The question is which of 12 crystals of space group R-3 that contain oxygen has an elastic constant C11 of 180 GPa, within 6 GPa. The elastic constant C11 is calculated for one candidate at a time with PBE in VASP 6.6.1. Values of the mean nearest-neighbour distance are available for every candidate from prior calculations. They are given in the table.

```
candidate	mean nearest-neighbour distance (Å)
La2SnPbO6	2.21
Li2TaNbO6	2.00
KSbO3	2.15
LiBiO3	2.12
ZnGeO3	1.93
Li2NbBiO6	1.99
W3MoO12	1.91
ZnSiO3	1.83
ZnSnO3	2.06
Li2NbVO6	1.92
Ti2SnPbO6	2.01
Li2TaAsO6	1.90
```

For crystals of space group R-3 that contain oxygen, previous calculations indicate that the elastic constant C11 is mostly lower where the mean nearest-neighbour distance is larger. The candidates are selected on this basis. The first calculation, for Li2NbBiO6, yields an elastic constant C11 of 217 GPa. Being above the target, the result points to a crystal with a larger mean nearest-neighbour distance. For Ti2SnPbO6, with 2.01 Å, the calculation gives 188 GPa. Too high a result calls for a larger mean nearest-neighbour distance. The candidate ZnSnO3, at 2.06 Å, gives 265 GPa. Contrary to expectation, the calculation for ZnSnO3 moves the result away from the target. The mean nearest-neighbour distance is therefore not decisive by itself. The search is continued. Since the value is too high, the search moves to a larger mean nearest-neighbour distance and takes La2SnPbO6 (2.21 Å), which yields 182 GPa. Since this crystal matches the target of 180 GPa, the search concludes with it.